I searched for the biaxial strain in the (0001) plane at which the effective hole mass of W3MoTe2Se6 (P3m1) is 1.04 mₑ, give or take 0.02 mₑ, using rev-vdW-DF2 in Quantum ESPRESSO. Relaxation of the structures was done earlier, with PBE+D3(BJ). Only -1.5, -0.75, 0, +0.75 and +1.5 % are available as settings for these runs.

Starting at 0 %, the calculation gave 0.95 mₑ. Since the value was too low and a single run gives no direction, I tried +1.5 % next and got 0.83 mₑ. Since the last step went the wrong way, I switched to −0.75 % on the other side and got 1.04 mₑ. Since that falls inside the tolerance, no further runs were needed. In total it took three runs.